The problem is to find the share of As replaced by Bi at which the volume per atom of NiAsP (Pca2_1) reaches 14.331 Å³, within 0.200 Å³. Calculations with PBEsol in the unnamed plane-wave code are used to answer it. Only the settings 0, 25, 50, 75 and 100 % may be used for runs. Intermediate values are not accessible.

We begin at 25 %, which yields 15.123 Å³. Because the value is too high and its dependence on the setting is not yet known, a second run follows at 0 %. It gives 14.267 Å³.

The result therefore meets the target within the tolerance. In total, two runs were needed. Interpolated between the runs, the setting for exactly 14.331 Å³ is about 1.9 %.